**Target density for ScInN2 (R-3m): search over pressure**

For ScInN2 (R-3m), we look for the pressure at which the density equals 6.520 g/cm³ to within 0.010 g/cm³. Each run uses PBE in CP2K. The available runs cover 0, 2, 4 and 6 GPa and no other settings.

The first run, at 0 GPa, gives 6.319 g/cm³. The value so far is too low. Since pressure raises the density, the next run moves to 4 GPa. It gives 6.456 g/cm³. A straight line through the last two runs reaches the target at about 5.9 GPa. The nearest available setting is 6 GPa, which gives 6.520 g/cm³. That meets the target of 6.520 g/cm³ within the tolerance. The search ends after three runs.